### A search of crystals of space group I4/mmm that contain oxygen for a specified minimum direct gap

We screen 11 crystals of space group I4/mmm that contain oxygen for a minimum direct gap of 3.1 eV, allowing 0.1 eV, with sequential PBE calculations in VASP 6.6.1. Earlier calculations give the following values of volume per atom for the candidates.

| candidate | volume per atom (Å³) |
|---|---|
| Zn2SiO4 | 9.555 |
| Ca4As2O | 23.078 |
| K2HgO2 | 22.595 |
| Ca4Bi2O | 26.973 |
| Sr4P2O | 26.791 |
| BaO2 | 16.957 |
| Ba4CdO5 | 20.804 |
| Ca4Sb2O | 25.964 |
| SrO2 | 14.513 |
| CsAgO | 28.508 |
| Ca4P2O | 21.958 |

The choice of candidates follows a trend seen in earlier results for crystals of space group I4/mmm that contain oxygen. In these, a larger volume per atom usually comes with a smaller minimum direct gap. The first candidate is CsAgO, whose minimum direct gap comes out at 1.4 eV. The value falls short of the target. We therefore choose SrO2, whose volume per atom is smaller at 14.513 Å³, and obtain 3.1 eV. The value matches the target of 3.1 eV within the tolerance, so this crystal ends the search after two runs.